Which of 12 crystals of four elements has a longitudinal speed of sound of 6.1 km/s, within 0.2 km/s? The longitudinal speed of sound is calculated for one candidate at a time, with PET-MAD-S 1.6 in UPET. For each candidate, the known mean atomic mass is shown in the table.

```
candidate           mean atomic mass (u)
Al2Ga2InP5 (Imm2)                   46.3
Mg2ZnCdTe4 (Cm)                     92.1
CsYZnTe3 (Cmcm)                    111.7
Bi4SeS3I4 (Pm)                     126.6
Hg3SnTe2Se2 (Pmmm)                 141.7
AlIn3Sb3As (R3m)                   101.5
Hf2SiGe3N8 (Pm)                     51.1
Cs2AgBiSb2 (P-4m2)                 137.7
CsLaZnTe3 (Cmcm)                   120.0
TaNbAsN (Cm)                        90.7
ZrSi3Ge2N8 (Pm)                     30.9
In4Sb2AsP (P3m1)                   101.1
```

We choose candidates using a trend in earlier results for crystals of four elements. In these, the longitudinal speed of sound is mostly lower when the mean atomic mass is higher. The first candidate is In4Sb2AsP. Its longitudinal speed of sound comes out at 3.9 km/s. Since the value is too low, we move to a lower mean atomic mass. The candidate is Hf2SiGe3N8 (51.1 u), which gives 5.5 km/s. Joining the last two results by a straight line points to a mean atomic mass near 32.4 u. ZrSi3Ge2N8 is nearest among those left, with 30.9 u, and gives 7.4 km/s. A linear estimate from the last two results gives a mean atomic mass of about 44.7 u. The closest remaining candidate is Al2Ga2InP5, at 46.3 u. It gives 6.1 km/s. The value fits the target within the tolerance. The search ends after four runs.